The question addressed here is what pressure gives Zn2Al3InO8 (R-3m) a lattice parameter a of 5.880 Å, to within 0.007 Å. Each step is a calculation with PBE, carried out in SIESTA. The available settings are limited to 0, 4, 8 and 12 GPa.

Run 1 is at 12 GPa and gives 5.737 Å.

The value so far is too low. Since pressure usually shortens the lattice parameters, the next run used 8 GPa, which gave 5.782 Å.

Drawing a straight line through the last two results puts the target near -0.7 GPa. At 0 GPa, the nearest setting available, the value is 5.876 Å.

At 0 GPa, with 5.876 Å, the target of 5.880 Å is met. The search took three runs.

Each run mentioned above appears in the table that follows, listed in the order in which it was carried out.

| pressure (GPa) | a (Å) |
|---|---|
| 12 | 5.737 |
| 8 | 5.782 |
| 0 | 5.876 |